For Ti3IrSi4 (Pm), the volume per atom should reach 14.28 Å³, within 0.02 Å³. The biaxial strain in the (001) plane needed is found with r2SCAN in VASP. The choice is limited to -1.6, -0.8, 0, +0.8 and +1.6 %, since runs are possible only there.

A first run at 0 % yields 14.37 Å³. The value so far is too high. Since stretching a crystal usually gives it more volume, the next setting is −0.8 %, which gives 14.28 Å³. That is close enough to 14.28 Å³. The search needed two runs in all.